Search over pressure for a set volume per atom in Zr2TiVSi4 (Pmmm)

The aim is to find the pressure at which the volume per atom of Zr2TiVSi4 (Pmmm) reaches 15.2 Å³, to within 0.1 Å³. Calculations with PBE in VASP are used for this. Calculations are restricted to 0, 2.5, 5 and 7.5 GPa, with no values in between.

A first run at 0 GPa yields 16.0 Å³.

2.5 GPa is chosen next because the value is too high and pressure lowers the volume per atom. It gives 15.6 Å³.

By a linear estimate the target lies at about 5.0 GPa. The nearest setting is 5 GPa, and it returns 15.4 Å³.

From the last two runs, a linear estimate places the target at roughly 7.5 GPa. The run at 7.5 GPa, the nearest setting, yields 15.1 Å³.

The run at 7.5 GPa gives 15.1 Å³, which meets the target of 15.2 Å³.